We search for the strain along [11-20] under uniaxial stress at which the volume per atom of Ti3V2CN4 (R-3m) reaches 8.73 Å³ within 0.01 Å³, computing each run with LDA in VASP 6.6.1. We restrict the calculations to the settings -2.4, -1.2, 0, +1.2 and +2.4 %, since the setup admits no others.

We start at -1.2 % and obtain 8.78 Å³.
The current value is too high. Since stretching a crystal usually gives it more volume, the search moves to -2.4 %, which gives 8.73 Å³.
That meets the tolerance, so no further run is needed.